Among 8 crystals of space group Cc, I looked for one with a band gap of 1.2 eV (within 0.1 eV), calculating the candidates one after another with mBJ in VASP 6.6.1. These calculations start from structures that had already been relaxed with PBEsol. Below are the candidates together with their mean atomic mass, which is known already.

```
candidate  mean atomic mass (u)
Zn4SiS6                      44
GaAgSeS                      72
Ge2SiN4                      33
ScAgSeS                      66
AlAgSeS                      61
Ga2CdO4                      45
ZnCd2Te3                    112
InAgSeS                      83
```

In earlier results for crystals of space group Cc, those with a higher mean atomic mass have mostly had a smaller band gap, and this guides the choice here.

First up is ScAgSeS, with a result of 2.0 eV. As the result lies above the target, the search continues with InAgSeS, where the mean atomic mass is higher at 83 u, and obtains 1.2 eV. That does it: InAgSeS gives 1.2 eV, found in two runs.